Worked exercise: searching crystals of space group I-4 that contain selenium for a given elastic constant C44

There are 13 candidates, all of them crystals of space group I-4 that contain selenium. We want one with an elastic constant C44 of 19 GPa, accurate to 1 GPa. The calculations use PBEsol, run in the unnamed plane-wave code.

Earlier calculations give the volume per atom of each candidate. The table below lists these values.

```
candidate   volume per atom (Å³)
Mg4BeSe5                    24.0
GaCuSiSe4                   22.6
GaAgSiSe4                   24.6
Cd4HgSe5                    28.3
ZnCu2SiSe4                  20.7
LiIn2AgSe4                  26.5
BeAg2SnSe4                  23.8
ZnAlGaSe4                   23.5
MgGa2Se4                    24.9
AlGaCdSe4                   25.2
AlCu2BSe4                   18.8
Ga2CuAgSe4                  22.9
AlAgSiSe4                   23.7
```

For crystals of space group I-4 that contain selenium, earlier results link the volume per atom to the elastic constant C44. A larger volume per atom mostly comes with a lower elastic constant C44. The search follows this trend.

The search begins with GaAgSiSe4, which gives 26 GPa. The last result lies above the target. We pick LiIn2AgSe4, since its volume per atom of 26.5 Å³ is larger. Its result is 20 GPa. The value 20 GPa for LiIn2AgSe4 lies within the tolerance. So LiIn2AgSe4 is the answer, found after two runs.